## Which of the crystals of space group R-3 has the wanted maximum zone-centre phonon frequency without LO shift?

We search 8 crystals of space group R-3 for a maximum zone-centre phonon frequency without LO shift of 141.0 cm⁻¹, within 7.0 cm⁻¹, calculating one candidate at a time with PBE+D3(BJ) in VASP.

We already know the volume per atom of each candidate from previous calculations. The values are as follows.

| candidate | volume per atom (Å³) |
|---|---|
| AlBiO3 | 13.85 |
| SbCl3 | 32.14 |
| SbBr3 | 33.69 |
| AsI3 | 36.20 |
| ZrHf2S6 | 21.60 |
| BiI3 | 42.17 |
| PI3 | 36.13 |
| SbI3 | 40.36 |

For crystals of space group R-3, earlier results link a larger volume per atom to a lower maximum zone-centre phonon frequency without LO shift in most cases. We let this steer the search.

We start with SbBr3, whose maximum zone-centre phonon frequency without LO shift comes out at 197.5 cm⁻¹. Since the value lies above the target, we move to a larger volume per atom and take AsI3, at 36.20 Å³. It yields 198.6 cm⁻¹. AsI3 goes the wrong way. The rule of thumb fails here, and other factors besides the volume per atom matter. Since the value lies above the target, we move to a larger volume per atom and take SbI3, at 40.36 Å³. It yields 165.0 cm⁻¹. We need a lower value, so we choose BiI3, with a larger volume per atom of 42.17 Å³. Its result is 136.6 cm⁻¹. This is the crystal we are looking for, so the search stops here.